Targeting a given effective hole mass within crystals that contain gallium

Among 12 crystals that contain gallium, we seek one whose effective hole mass is 0.39 mₑ within 0.02 mₑ, calculating candidates one by one with rev-vdW-DF2 in VASP 6.6.1. The table below lists the minimum direct gap of every candidate, taken from earlier calculations.

```
candidate          minimum direct gap (eV)
Ga8Te2Se3S3 (Cm)                       0.7
AlGa4InN6 (P3m1)                       0.9
Ga2SeS (P-6m2)                         1.0
Ga3InSe4 (P3m1)                        0.4
GaGe2BiS5 (P3m1)                       0.6
GaB3AsN3 (Cm)                          0.4
GaBN2 (P-62m)                          2.4
GaS (P6_3/mmc)                         1.5
Ga7InSe7S (P3m1)                       0.6
Ga4TeSe2S (Cm)                         0.8
GaInS2 (R3m)                           0.8
Ga4TeSe3 (P6_3mc)                      0.4
```

Earlier results for crystals that contain gallium show that those with a larger minimum direct gap mostly have a larger effective hole mass, and this guides the choice of candidates.

1. The search opens with Ga2SeS, at 0.29 mₑ.
2. The value is too low, which points to a larger minimum direct gap. The next candidate, GaS at 1.5 eV, gives 0.38 mₑ.

This crystal meets the target of 0.39 mₑ, so the search ends after two runs.